### Reaching a set density in ZrHfSn2Pb4O12 (Amm2) by varying the biaxial strain in the (100) plane

I looked for the biaxial strain in the (100) plane at which the density of ZrHfSn2Pb4O12 (Amm2) hits 9.19 g/cm³ (tolerance 0.01 g/cm³), using PBEsol in the unnamed plane-wave code. Runs are only available at -1, -0.5, 0, +0.5 and +1 %.

Starting at 0 %: 9.07 g/cm³. Since stretching a crystal usually lowers its density and the value so far is too low, -1 % is the next setting to try. It gives 9.19 g/cm³. That meets the target of 9.19 g/cm³ within the tolerance, so no further runs are needed.